Which of 14 crystals of three elements has a band gap of 2.563 eV, within 0.100 eV? To find out, I calculated the band gap with PBE in Elk 10.4.9 for one candidate after another. I took the crystal structures as relaxed with PBEsol and did not relax them again. Here are the candidates with their mean atomic mass, which I had before the search.

```
candidate                  mean atomic mass (u)
TaNbSi (P3m1)                            100.65
Cd4AuRh (I422)                           124.92
InNiAg2 (P3m1)                            97.31
PbZrO3 (P4mm)                             69.28
KMgH3 (cubic perovskite)                  13.29
InAlN2 (P4/mmm)                           42.45
YTaO4 (P-4m2)                             55.64
CaZrO3 (P4mm)                             35.86
BaSnO3 (cubic perovskite)                 60.81
MgCdO2 (P4/mmm)                           42.18
V2CO (R-3m)                               32.47
ZrNF (half-Heusler)                       41.41
RbIF2 (R-3m)                              62.59
Pb3Se2S (P-3m1)                          135.27
```

For crystals of three elements, the earlier data suggest a pattern: the mean atomic mass and the band gap mostly move in opposite directions. So when I needed a smaller band gap, I looked at candidates with a higher mean atomic mass.

The first candidate was InAlN2. Its band gap came out as 1.298 eV.

That is too low, so I moved to a crystal with a lower mean atomic mass: KMgH3, at 13.29 u. It gave 2.607 eV.

With this result within the tolerance, the search is over after two runs, and this is the crystal I was after.